**A search over share of Si replaced by Ge for a chosen longitudinal speed of sound of SiC (zinc blende)**

The aim was to find the share of Si replaced by Ge at which the longitudinal speed of sound of SiC (zinc blende) reached 8.47 km/s, within 0.20 km/s. This was done with PET-OMAD-S calculations in UPET. Runs were possible at 0, 25, 50, 75 and 100 % and at no intermediate or further settings.

A first run was made at 25 % and gave 10.34 km/s. The value lay above the target, but one run did not indicate the direction of change. A second run at 0 % gave 11.73 km/s. A straight line through the last two runs reached the target at about 59 %. The nearest available setting was 50 %, which gave 9.32 km/s. Drawing a straight line through the last two results placed the target near 68 %. The closest setting available was 75 %, and it gave 8.53 km/s. This met the target within the tolerance, which concluded the search.